Searching films that contain boron for a target net spin moment per atom

Which of 12 films that contain boron has a net spin moment per atom of 1.037 μB, within 0.040 μB? We calculate the net spin moment per atom one candidate at a time with LDA in SIESTA 5.4.2. Geometries were relaxed with PBEsol before the runs reported here. From earlier calculations, the density of states near the Fermi level of every candidate is already known:

| candidate | crystal structure | film | DOS within 0.2 eV of the Fermi level (states/eV per atom) |
|---|---|---|---|
| Co2B(101) | I4/mcm | 4.8 Å | 1.28 |
| FeCoMoB4(001) | – | 12 Å, Fe at the surface | 0.40 |
| MnFe2Ni3B6(010) | – | 9 Å, Mn at the surface | 0.45 |
| Mn2Al3B10(10-11) | – | 10 Å, Mn at the surface | 0.34 |
| FeB(001) | Pnma | 4.0 Å | 0.47 |
| MnCoMoB4(001) | – | 12 Å, Mn at the surface | 0.46 |
| FeCoB(110) | Fmmm | 3.5 Å | 0.91 |
| FeB4(010) | Pnnm | 7.9 Å | 0.35 |
| Fe2MoB4(001) | Immm | 18.8 Å | 0.57 |
| FeNiB(010) | Ima2 | 10.0 Å | 0.84 |
| Fe3NiB2(110) | Fmm2 | 3.6 Å | 0.73 |
| Co3B(010) | Pnma | 9.8 Å | 1.25 |

The choice is guided by earlier results for films that contain boron: where the density of states near the Fermi level is higher, the net spin moment per atom is mostly larger as well.

Starting from Mn2Al3B10(10-11), the calculated net spin moment per atom is 0.390 μB. Since the result falls short, the next pick has a higher density of states near the Fermi level: FeCoB(110) at 0.91 states/eV per atom, yielding 1.064 μB. Here the search ends, since this is the crystal that was looked for.